Finding a crystal with a given formation energy among crystals of space group Pc

Using VASP 6.6.1 with r2SCAN, the formation energy was computed candidate by candidate to find which of 9 crystals of space group Pc comes to −2.372 eV/atom within 0.090 eV/atom. Below, the candidates are listed together with their mean atomic mass, which is known beforehand.

| candidate | mean atomic mass (u) |
|---|---|
| ZnAg2SiSO3 | 49 |
| RbKSnI6 | 112 |
| Na2AlGaTe4 | 82 |
| HfVO4 | 49 |
| MgAs3P | 56 |
| Na2MgSiO4 | 20 |
| HfTa2NbV2C4 | 78 |
| ZnCdSiGeO6 | 37 |
| PdPtSiGe | 101 |

Earlier results for crystals of space group Pc show that those with a higher mean atomic mass mostly have a higher formation energy. This trend guided the choice of candidates.

The search opens with Na2AlGaTe4, whose formation energy comes out at −0.779 eV/atom. The value lies above the target. The search therefore moves to ZnCdSiGeO6, whose mean atomic mass of 37 u is lower, and obtains −1.906 eV/atom. Too high. A crystal with a lower mean atomic mass is chosen, Na2MgSiO4 (20 u), and gives −2.716 eV/atom. At the end of the search, no candidate matched. The results so far, combined with the rule that guided the selection, narrow the expected mean atomic mass to values between 20 u and 37 u. No candidate left untried falls within these bounds. The closest result, −2.716 eV/atom, was obtained for Na2MgSiO4 over three runs in total.